**Selecting from crystals that contain cobalt by density**

We look among 11 crystals that contain cobalt for one with a density of 10.740 g/cm³, within 0.300 g/cm³. The candidates are calculated one after the other with SevenNet-l3i5, using SevenNet. For each candidate we already know the mean atomic mass, as listed below.

```
candidate            mean atomic mass (u)
Al4Co3Ni2Ru3 (P2/m)                  58.8
CoNiPtRu (Pmmm)                     103.4
CoRu3Mo2 (Cm)                        92.3
CdCo3O4 (P3m1)                       44.2
CoAg2Ru (Heusler)                    93.9
CoNi3W8 (Pm-3m)                     142.1
CoNiRu2 (Cm)                         79.9
CrCo2Se4 (C2/m)                      69.4
FeCoNi (I4mm)                        57.8
Mn2FeCoB4 (Pm)                       33.5
Co2Pd (P-6m2)                        74.8
```

For crystals that contain cobalt, previous results indicate that the density is mostly higher where the mean atomic mass is higher. The search makes use of this when choosing the next crystal.

We start with CoNiPtRu. Its density is 13.426 g/cm³.

Since the value exceeds the target, the next candidate should have a lower mean atomic mass. This is CoNiRu2, at 79.9 u, which yields 10.763 g/cm³.

CoNiRu2 meets the target with 10.763 g/cm³, after two runs.